To find the strain along [010] under uniaxial stress that gives TiSi2 (Fddd) a transverse strain of -0.090 % (within 0.009 %), I ran VASP with PBE at several settings. Keep in mind that the settings are limited to -1.5, -0.75, +0.75 and +1.5 %.

First I tried +0.75 %. The result was -0.044 %.

We are too high at this point. It is known that a crystal that is stretched in one direction usually shrinks across it. That points to +1.5 %, which gives -0.088 %.

This lies within the tolerance of the target. The search took two runs.